## AlAs (wurtzite): the biaxial strain in the (10-10) plane required for a given mean nearest-neighbour distance

The biaxial strain in the (10-10) plane at which the mean nearest-neighbour distance of AlAs (wurtzite) reaches 2.4820 Å, within 0.0007 Å, was determined by calculations with PET-OMat-S in UPET 0.3.1. The settings at which runs are possible are limited to 0, +1.2, +2.4 and +3.6 %.

The search was started at 0 %, where 2.4801 Å was obtained.
The run so far gave a value that is too low, and stretching a crystal usually moves its atoms apart. This points towards +2.4 %, which was run next and gave 2.4867 Å.
A straight line through the last two results gives about +0.7 % for the target. The nearest available setting is +1.2 %, which gave 2.4834 Å.
No setting was found that meets the tolerance. The target of 2.4820 Å lies between the results for the neighbouring settings 0 % and +1.2 %, but neither is close enough. The closest is +1.2 %, with 2.4834 Å. A straight line between the two results reaches the target at about +0.7 %.